Biaxial strain in the (001) plane as a handle on the volume per atom of Ti5C2N3 (C2/m)

At which biaxial strain in the (001) plane does the volume per atom of Ti5C2N3 (C2/m) reach 9.92 Å³, to within 0.01 Å³? We answer this with PET-OMat-S calculations in UPET 0.3.1. The set of possible settings is limited to 0, +0.5, +1 and +1.5 %.

Our first run is at 0 %. It yields 9.84 Å³. The current result is too low. We know that stretching a crystal usually gives it more volume, so we move to +1 %, and the value there is 9.99 Å³. A straight line through the last two runs reaches the target at about +0.53 %. The nearest available setting is +0.5 %, which gives 9.92 Å³. This meets the target of 9.92 Å³ within the tolerance, so no further runs are needed. In total the search took three runs.